## Finding the share of Mg replaced by Cd that gives MgZnO2 (P3m1) the wanted band gap

We look for the share of Mg replaced by Cd that gives MgZnO2 (P3m1) a band gap of 1.8 eV, within 0.1 eV, using PBEsol calculations in SIESTA 5.4.2. For this exercise, the available settings are limited to 0, 33.3, 66.7 and 100 %.

The first run, at 66.7 %, gives 0.7 eV.

With the result below the target and only one run done, the direction is unclear. A run at 0 % gives 1.8 eV. This result lies within the tolerance, and the search ends here.